The aim is to find, among 11 crystals that contain tellurium, one with a maximum zone-centre phonon frequency without LO shift of 182 cm⁻¹, within 10 cm⁻¹. Candidates are calculated one by one with PBE+D3(BJ) in GPAW.

The table below lists the mean atomic mass already known for each candidate.

| candidate | structure | mean atomic mass (u) |
|---|---|---|
| SiTe2 | Ibam | 94 |
| In4TeSe2S | P3m1 | 97 |
| In2Te2S | R-3m | 103 |
| In4TeSeS2 | P3m1 | 91 |
| HgTe | wurtzite | 164 |
| As2TeC2 | P-3m1 | 60 |
| Al4TeSeS2 | P3m1 | 47 |
| WMoTe2S2 | P3m1 | 100 |
| BiSbTe2S | R3m | 124 |
| GaIn3TeSe3 | P3m1 | 97 |
| Zn2TeSe | P3m1 | 84 |

Trend from earlier results, limited to crystals that contain tellurium: higher mean atomic mass, mostly lower maximum zone-centre phonon frequency without LO shift. Candidates are picked accordingly. First calculated: In4TeSe2S, at 246 cm⁻¹. The result exceeds the target. Next is a crystal with a higher mean atomic mass, In2Te2S (103 u), which gives 183 cm⁻¹. This crystal meets the criterion, so no further candidates are checked.